## Finding the pressure that gives ZrTi6TaSi8 (Pmm2) the wanted mean nearest-neighbour distance

We look for the pressure that gives ZrTi6TaSi8 (Pmm2) a mean nearest-neighbour distance of 2.604 Å, within 0.002 Å, using r2SCAN calculations in VASP 6.6.1. You may choose from 0, 4, 8 and 12 GPa, and no other settings are possible.

Starting at 12 GPa, the result is 2.591 Å. So far the result is too low, and it is known that pressure usually brings the atoms closer together. The search therefore continues with 8 GPa and obtains 2.603 Å. The target of 2.604 Å is now met within the tolerance, and the search is complete.